## Finding the biaxial strain in the (010) plane that gives MgZn5O6 (C222) a wanted strain normal to the plane

The question here concerns MgZn5O6 (C222): what biaxial strain in the (010) plane brings its strain normal to the plane to 2.596 %, give or take 0.300 %? Calculations with rigid-ion Morse, carried out in LAMMPS 22 Jul 2025, provide the answer. Runs can be made at -1.6, -0.8, +0.8 and +1.6 %, but not at values in between or beyond these.

The search opens with a run at +1.6 %, and the result is -2.780 %. The result up to this point is too low. It is known that a crystal that is stretched in a plane usually gets thinner across it, so the setting has to be shifted accordingly, and with +0.8 % the calculation gives -1.385 %. If the last two results are joined by a straight line, the target falls at about -1.48 %. The closest setting on offer is -1.6 %, which gives 2.513 %. This lies within the tolerance of the target, so the search ends here.